### Which of the crystals that contain hafnium has the wanted band gap?

Here the question is which of 10 crystals that contain hafnium reaches a band gap of 4.630 eV, within 0.200 eV. The candidates are calculated with r2SCAN+rVV10 in the unnamed plane-wave code, one at a time. The crystal structures were relaxed beforehand with PBE, a different method from the one used for these values.

The following table lists the candidates together with their mean atomic mass, which is already known.

| candidate | mean atomic mass (u) |
|---|---|
| HfNi4As2 (P4_2/mnm) | 80.44 |
| Ba2ZrHfO6 (P4/mmm) | 64.04 |
| HfCo2WO8 (Amm2) | 50.68 |
| ZrHfTi2W8 (P3m1) | 153.01 |
| Zr2Hf2N3 (R3m) | 83.06 |
| Hf2FeAgO6 (R3) | 61.67 |
| ZrHfSiGeO8 (I-4) | 41.54 |
| ZrHf (WC type) | 134.86 |
| ZrHfTi2Mo8 (P3m1) | 94.42 |
| ZrHfSi2O8 (I-4) | 37.82 |

Since earlier results for crystals that contain hafnium show that a higher mean atomic mass mostly goes with a smaller band gap, we can use the mean atomic mass to guide the choice. First we calculate HfCo2WO8 and obtain 1.028 eV. That is too low, so the next candidate should have a lower mean atomic mass: ZrHfSi2O8, at 37.82 u. It gives 4.768 eV. With this result the search ends: this crystal is the one that was looked for.